Question: which of 10 crystals of four elements has a mean nearest-neighbour distance of 1.568 Å, within 0.040 Å? Mean nearest-neighbour distance was calculated one candidate at a time with r2SCAN+D3(BJ) in GPAW 26.7.0.

Candidates with their known mean atomic mass:

| candidate | mean atomic mass (u) |
|---|---|
| Li4Al3GaC4 (P-43m) | 18.87 |
| MgCd3Se2S2 (Cmm2) | 72.95 |
| NbW2MoS8 (Pmm2) | 67.75 |
| WMoP2I2 (Pmc2_1) | 99.26 |
| AlB5P2N4 (Amm2) | 16.58 |
| Ga5In3Te3Se5 (P3m1) | 91.92 |
| Rb2CaH2Cl2 (P4/mmm) | 40.56 |
| AlB5P3N3 (P3m1) | 18.00 |
| PdPtTeS (R3m) | 115.29 |
| ZnSnTeSe (P-6m2) | 97.67 |

Previous results for crystals of four elements say that a higher mean atomic mass mostly means a larger mean nearest-neighbour distance, at least within this group. The search relies on that.

First candidate: WMoP2I2, with a mean nearest-neighbour distance of 2.527 Å. Above target, so the next candidate has a lower mean atomic mass: AlB5P3N3 at 18.00 u. It gives 1.730 Å. The result is too high. AlB5P2N4, whose mean atomic mass is 16.58 u and so lower, gives 1.561 Å. That is close enough to 1.568 Å to be within the tolerance, so this crystal is the one sought.